Target: an in-plane stress of 7.63 GPa for Fe4Co3Ni (Pmm2), within 0.70 GPa. Variable: biaxial strain in the (010) plane. Method: SevenNet-l3i5 in SevenNet. Runs can be made only at -2, -1, +1 and +2 %. Settings in between cannot be run.

The first run is at -2 %. It gives -6.69 GPa. Because more stretching needs more tensile stress and the current value is too low, the next setting to try is +1 %. This yields 3.59 GPa. A straight line through the last two runs reaches the target at about +2.2 %. The nearest available setting is +2 %. It gives 7.50 GPa. The run at +2 % gives 7.50 GPa. This meets the target of 7.63 GPa. The search took three runs.